To find a crystal among 14 crystals of four elements with a minimum optical phonon frequency of 60.9 cm⁻¹ (within 5.0 cm⁻¹), candidates were calculated one after another at the PBE level using the unnamed plane-wave code.

Earlier calculations provide the bulk modulus for every candidate, as summarized below.

| candidate | bulk modulus (GPa) |
|---|---|
| Li3AgBrCl3 (I4mm) | 26.25 |
| SiGeSn2O8 (Cmm2) | 194.03 |
| Li2TaNbO6 (R3) | 111.29 |
| La2Si3N4O3 (P-42_1m) | 148.88 |
| Cs3La3Si2Cl4 (Cc) | 17.63 |
| Li2NbBiO6 (R-3) | 118.78 |
| In4SbAs2P (Cm) | 46.85 |
| AlInSbN (P3m1) | 63.41 |
| BaMnBiAs (I4/mmm) | 40.92 |
| MgCd2Se2S (I-4m2) | 47.41 |
| AlGaInAs3 (Imm2) | 58.24 |
| Mg4SiSn3As8 (P3m1) | 44.36 |
| TiNb3C2N2 (P-6m2) | 290.41 |
| CaLa2CdAg4 (P4/mmm) | 51.43 |

Among crystals of four elements, a higher bulk modulus has mostly gone with a higher minimum optical phonon frequency in earlier results, and the choice of candidates is guided by this.

The first candidate is Li3AgBrCl3, with a calculated minimum optical phonon frequency of 44.4 cm⁻¹. Being too low, this led us to a candidate with a higher bulk modulus, namely AlGaInAs3 (58.24 GPa), for which the calculation gives 57.4 cm⁻¹. As this value agrees with 60.9 cm⁻¹ within the tolerance, this is the crystal sought, and the search ends here.